We want to find the biaxial strain in the (0001) plane at which MgPbSeS (P-6m2) has a minimum direct gap of 1.46 eV, to within 0.02 eV. The calculations use G0W0@PBE in VASP. The geometries come from an earlier relaxation with PBEsol. Only the settings -0.8, 0, +0.8 and +1.6 % can actually be computed here.

Our first calculation is at 0 %, and it gives 1.40 eV. The value is too low, and one run alone does not show the direction, so we add a run at +1.6 %. Result: 1.22 eV. From a linear estimate, the target should lie near -0.53 %. The closest setting available is -0.8 %, giving 1.49 eV. There is no setting that meets the target. It lies between the results for -0.8 % and 0 %, and neither is close enough. We keep -0.8 % as the closest, with 1.49 eV, and note that a linear interpolation gives about -0.53 % for 1.46 eV.